# Matching a desired net spin moment per atom among crystals that contain oxygen

Which of 8 crystals that contain oxygen has a net spin moment per atom of 0.47 μB, within 0.02 μB? To find out, the net spin moment per atom is calculated with r2SCAN+rVV10 in VASP, one candidate at a time. These calculations started from structures already relaxed with rev-vdW-DF2.

Each candidate's density of states near the Fermi level has been calculated before, and those values are collected below.

| candidate | DOS within 0.2 eV of the Fermi level (states/eV per atom) |
|---|---|
| CdCu2PbO4 (P4mm) | 0.3 |
| FeCuO4 (Amm2) | 0.5 |
| CoRuSb2O6 (P4mm) | 0.5 |
| Ni3GeO4 (Cm) | 0.3 |
| CuGe2SnO5 (P3m1) | 0.2 |
| Ti2AlFeO6 (Pmm2) | 0.5 |
| Co2SeI2O (Pmm2) | 0.9 |
| CoIrSb2O6 (P4mm) | 0.3 |

Earlier results for crystals that contain oxygen offer a useful guide: among them, a higher density of states near the Fermi level mostly goes with a larger net spin moment per atom. That pattern shapes the choice of which candidate to try.

The first candidate is FeCuO4, and its net spin moment per atom comes out at 0.41 μB. The result falls short, which calls for a crystal with a higher density of states near the Fermi level. The choice falls on Co2SeI2O, at 0.9 states/eV per atom, and the calculation gives 0.46 μB. This result is close enough to the target of 0.47 μB, which makes this crystal the one sought.